A search among crystals that contain carbon for a chosen density

This search looks among 13 crystals that contain carbon for a density of 7.944 g/cm³ within 0.300 g/cm³. Candidates are taken one by one, and each is calculated with PET-OMat-S in UPET 0.3.1.

The table gives the known mean atomic mass of every candidate.

```
candidate          mean atomic mass (u)
HfNb2CN2 (I4/mmm)                 67.39
Si3Ge4C (P3m1)                    48.35
SiGePb2C4 (P-42m)                 70.39
VTlSnC (P3m1)                     96.51
NbVC2 (R-3m)                      41.97
SiC3 (P6_3mc)                     16.03
Hf4PtSnC4 (P3m1)                 107.58
MgNi2RhC (P4/mmm)                 51.32
Si4Ge5Sn2C (P3m1)                 60.41
LiC (I4_1/acd)                     9.48
CdSiTeC (R3m)                     70.03
Pd2BC2 (I4/mmm)                   49.53
TaRuCN (P-6)                      77.01
```

Earlier results for crystals that contain carbon show that those with a higher mean atomic mass mostly have a higher density, and we use this to guide the choice.

Starting with Si3Ge4C, we obtain 4.156 g/cm³.

This is too low, so we move to a crystal with a higher mean atomic mass: TaRuCN, with 77.01 u. It gives 11.333 g/cm³.

We next take Si4Ge5Sn2C, whose mean atomic mass of 60.41 u is closest to the linear estimate of 63.48 u from the last two results. It gives 4.503 g/cm³.

A linear estimate from the last two results places the target near a mean atomic mass of 68.77 u. The nearest remaining candidate is CdSiTeC (70.03 u), which yields 5.098 g/cm³.

Since the result is below the target, the next candidate should have a higher mean atomic mass. We choose SiGePb2C4 (70.39 u), which gives 7.974 g/cm³.

With this result inside the tolerance, the search stops here, after five runs.